## The strain normal to the plane of Ge (diamond) as a function of biaxial strain in the (001) plane: work so far

At which biaxial strain in the (001) plane does Ge (diamond) reach a strain normal to the plane of 0.70 %, within 0.07 %? We settle this with PBE calculations done in VASP. We can run the calculation at -1, -0.5, +0.5 and +1 %, but not at settings between these values.

A first run at -0.5 % yields 0.38 %.

Our current value was too low. Physics helps here: a crystal that is stretched in a plane usually gets thinner across it. That fixes the side of the next setting, -1 %, and the run there gave 0.75 %.

The value is within the tolerance, and we stopped the search at this point, after two runs in total.

Interpolated between the calculated points, the value 0.70 % is reached at roughly -0.932 %.